The question is at which biaxial strain in the (001) plane the minimum optical phonon frequency of LiScTeS (Pmm2) reaches 93.8 cm⁻¹, within 0.9 cm⁻¹. It is answered by PBEsol calculations in GPAW 26.7.0. Runs may be carried out at -3, -2, -1 and 0 %, and at no other settings.

The first run is made at 0 %, and 74.6 cm⁻¹ is obtained. Too low a value was returned by the first run, made at an extreme setting. This left settings on a single side, of which −1 % was taken next. It gave 81.3 cm⁻¹. The linear estimate from the last two runs is about −2.9 %. At −3 %, the closest setting available, 93.4 cm⁻¹ is obtained. The result lies close enough to the target, and no further runs are needed. In total, three runs were made.